Which of 13 crystals that contain gallium has an elastic constant C12 of 166.0 GPa, within 6.0 GPa? The elastic constant C12 is calculated for one candidate at a time, with MACE-MPA-0+D3(BJ) in MACE. The table lists the candidates with their formation energy. The values come from earlier calculations.

```
candidate   structure  formation energy (eV/atom)
Sc2GaInO6         R-3                       -2.73
Al4GaInN6        P3m1                       -1.10
AlGaIn2S6       P-6m2                       -0.76
LuGa3O6            R3                       -2.50
GaAlN2           P3m1                       -1.09
Sc2AlGaO6         R-3                       -3.13
GaTlTeSe          R3m                       -0.25
Ga2BiN3          P3m1                       -0.14
Al3Ga5Se8        P3m1                       -0.64
GaTe           P6_3mc                       -0.33
AlGaIn3As5        R3m                       -0.23
BaLaGaO4         I4mm                       -2.89
GaInTeSe        P-3m1                       -0.38
```

Among crystals that contain gallium, a higher formation energy mostly goes with a lower elastic constant C12, according to earlier results. The search made use of this.

The search begins with Al4GaInN6, which gives 121.4 GPa. This lies below the target. A lower formation energy is needed. LuGa3O6 has -2.50 eV/atom and gives 164.6 GPa. This crystal is the one sought. The search needed two runs in total.